The question is which of 13 crystals with the cubic perovskite structure has a bulk modulus of 24.35 GPa, to within 6.00 GPa. Candidates are calculated one after the other with MACE-MPA-0 in MACE 0.3.16. Earlier calculations give the volume per atom of each candidate. The values are listed below.

| candidate | volume per atom (Å³) |
|---|---|
| TiBiO3 | 12.46 |
| ScPbO3 | 14.15 |
| CsPbCl3 | 38.06 |
| NaSbO3 | 12.47 |
| SrHfSe3 | 28.04 |
| KNbO3 | 13.35 |
| BaTaO3 | 14.13 |
| MgSnO3 | 13.01 |
| SrTiO3 | 12.26 |
| CsHgCl3 | 31.60 |
| TiGeO3 | 11.77 |
| BaTiS3 | 22.42 |
| AlBiO3 | 11.03 |

Earlier results for crystals with the cubic perovskite structure show that the volume per atom and the bulk modulus mostly move in opposite directions. This trend guides the choice of candidates.

1. The first candidate is MgSnO3. Its bulk modulus comes out as 163.95 GPa.
2. Too high a value calls for a larger volume per atom. The candidate CsHgCl3, with 31.60 Å³, is calculated next and gives 29.81 GPa.

This crystal meets the target of 24.35 GPa within the tolerance. Two runs were needed in total.